Matching a target change in volume per atom within a set of niobium-doped crystals

In this example we have 12 niobium-doped crystals and want to find one whose change in volume per atom is −0.58 %, within 0.10 %. The change in volume per atom is calculated for one candidate at a time, using LDA in VASP.

For each candidate we also know the distance to the site's neighbours from previous calculations. These values are collected in the following table.

```
candidate  crystal structure                      defect  mean distance to neighbours (Å)
VO2                 P4_2/mnm  Nb-doped, cell of 24 atoms                           1.9712
Zr                       hcp  Nb-doped, cell of 36 atoms                           3.0971
ZrGeO4                 I-4m2  Nb-doped, cell of 30 atoms                           2.0015
WMoO6                   P4mm  Nb-doped, cell of 32 atoms                           1.9643
TaVC2                   R-3m  Nb-doped, cell of 28 atoms                           2.1857
HfTiO4               P-42_1m  Nb-doped, cell of 24 atoms                           1.9884
TiTa3C3                  R3m  Nb-doped, cell of 28 atoms                           2.2267
BaTiO3      cubic perovskite  Nb-doped, cell of 40 atoms                           1.9805
Ta2O5                   Cmmm  Nb-doped, cell of 28 atoms                           1.9813
Fe2SiO4               spinel  Nb-doped, cell of 28 atoms                           1.8688
TiSiO4                  Cmmm  Nb-doped, cell of 24 atoms                           1.9652
LaYTa2O8                  P2  Nb-doped, cell of 24 atoms                           2.0132
```

Earlier work on niobium-doped crystals shows a trend that helps here, since a larger distance to the site's neighbours tends to come with a smaller change in volume per atom. Following this trend, we can pick the next candidate more sensibly. Our first choice is Nb-doped BaTiO3. Its change in volume per atom turns out to be 1.11 %. This is too high, so we next try a crystal with a larger distance to the site's neighbours: Nb-doped TiTa3C3, whose distance to the site's neighbours is 2.2267 Å. It gives 0.03 %. The result is too high. Following our rule, we turn to Nb-doped Zr, which has a larger distance to the site's neighbours of 3.0971 Å, and obtain −0.64 %. This crystal therefore meets the target of −0.58 % within the tolerance, and the search stops after three runs.